The question is simple to state: what strain along [001] under uniaxial stress gives Ba2TiSnO6 (P4/mmm) a volume per atom of 13.35 Å³, to within 0.01 Å³? Calculations with r2SCAN in the unnamed code provide the answer. I can only run the calculation at the following settings: -1.2, 0, +1.2 and +2.4 %.

I begin at 0 %, which gives 13.43 Å³. My result is too high at this point. Since stretching a crystal usually gives it more volume, the next setting should be -1.2 %. It gives 13.35 Å³. The result is close enough to the target, so I end the search after two runs.